Adjusting the strain along [010] under uniaxial stress to set the mean nearest-neighbour distance of Cd4TeSeS2 (Cm)

We sought the strain along [010] under uniaxial stress at which Cd4TeSeS2 (Cm) had a mean nearest-neighbour distance of 2.5887 Å, within 0.0004 Å, and answered the question with PBEsol in VASP. Only the settings -1.5, 0, +1.5 and +3 % were open to calculation.

A first run was made at 0 %. It gave 2.5837 Å. The current result was too low. As stretching a crystal usually moves its atoms apart, the setting was moved to +3 %, where the value came out at 2.5889 Å. This result met the target of 2.5887 Å within the tolerance, which ended the search after two runs. An interpolation between the runs placed a value of exactly 2.5887 Å at about +2.88 %.